# Search over strain along [001] under uniaxial stress for a chosen volume per atom of BaTiO3 (P4mm)

Goal: a volume per atom of 13.399 Å³ for BaTiO3 (P4mm), within 0.009 Å³, by adjusting the strain along [001] under uniaxial stress. All runs use SevenNet-l3i5 in SevenNet 0.13.0. The workflow only runs at a fixed set of settings, so I can choose among -0.8, 0, +0.8 and +1.6 % and no other values.

The first run, at 0 %, gives 13.457 Å³. So far the result has been too high. Stretching a crystal usually gives it more volume, which is why I chose −0.8 % for the next run. The result was 13.398 Å³. The search is complete after two runs, as the result falls within the tolerance. By interpolation between runs, the setting for exactly 13.399 Å³ is about −0.786 %.